The density of Sr2ZnWO6 (P2_1/c) should reach 6.875 g/cm³, within 0.007 g/cm³. The biaxial strain in the (001) plane needed for this is found by WC calculations in SIESTA 5.4.2. Only the settings -0.75, 0, +0.75 and +1.5 % are accessible to the calculations.

The first run, at 0 %, gives 6.921 g/cm³. The result so far is too high. The search continues on the side indicated by the fact that stretching a crystal usually lowers its density, with +0.75 % giving 6.873 g/cm³. With 6.873 g/cm³ at +0.75 %, the search ends after two runs.